The aim is to determine the strain along [11-20] under uniaxial stress for which WS2 (R3m) attains a density of 7.39 g/cm³, within a tolerance of 0.01 g/cm³. The calculations are carried out in CP2K with optB88-vdW. Calculations are available only at the following settings: -1.6, -0.8, 0, +0.8 and +1.6 %.

At 0 %, the initial calculation yields 7.45 g/cm³.
So far the result is too high. It is known that stretching a crystal usually lowers its density. The search therefore moves to +0.8 %, which yields 7.42 g/cm³.
A linear estimate based on the last two results places the target near +1.60 %. The closest setting that can be used is +1.6 %, and it yields 7.39 g/cm³.
This is close enough to the target of 7.39 g/cm³ to satisfy the tolerance. The search therefore ends, having required three runs.

The table that follows gathers all of the runs described above, in their original order.

| strain (%) | density (g/cm³) |
|---|---|
| 0 | 7.45 |
| 0.8 | 7.42 |
| 1.6 | 7.39 |